Calculations with PET-MAD-S 1.6, run in UPET, are used to find the strain along [001] under uniaxial stress that gives Ta3Nb3AsP5 (Cm) a density of 9.066 g/cm³ within 0.006 g/cm³. Runs may be made at -3.6, -2.4, -1.2 and 0 %. No other settings are possible.

The search begins at 0 %, with a result of 9.032 g/cm³. The value obtained is too low. Physically, stretching a crystal usually lowers its density. The search accordingly proceeds to -2.4 %, with a result of 9.110 g/cm³.

The last two runs, joined by a straight line, point to about -1.0 %. At -1.2 %, the nearest setting available, the result is 9.069 g/cm³. This agrees with the target of 9.066 g/cm³ within the tolerance. The search stops.